We search 12 crystals of two elements for a volume per atom of 20.29 Å³, with a tolerance of 0.50 Å³, calculating one candidate at a time with SevenNet-0+D3(BJ) in SevenNet.

The following table gives the known mean atomic mass for each candidate.

```
candidate     structure  mean atomic mass (u)
CdS              P6_3mc                    72
BeS         zinc blende                    21
Ca2Si      antifluorite                    36
SiO2               C2/c                    20
ZrO2           fluorite                    41
LiBr          CsCl type                    43
Cu2Se             Pn-3m                    69
SiO2             P3_121                    20
CdCl2              R-3m                    61
SnO2           I4_1/amd                    50
Zr3N4             I-43d                    47
GaSe             P6_3mc                    74
```

For crystals of two elements, previous calculations suggest that the mean atomic mass and the volume per atom tend to rise together. We choose the next candidate on that basis. First, GaSe is calculated, giving a volume per atom of 24.80 Å³. The value lies above the target, and the next choice is therefore Cu2Se, with a lower mean atomic mass of 69 u. Its result is 23.30 Å³. A linear estimate from the last two results suggests a mean atomic mass of about 59 u. Among those left, CdCl2 is nearest, with 61 u. Its result is 25.41 Å³. The rule of thumb fails here: CdCl2 lies further from the target than before. The mean atomic mass is not all that counts, and the search continues. To bring the value down, we pick a crystal with a lower mean atomic mass: LiBr, at 43 u. This gives 20.21 Å³. LiBr gives 20.21 Å³, which meets the target of 20.29 Å³. That completes the search after four runs.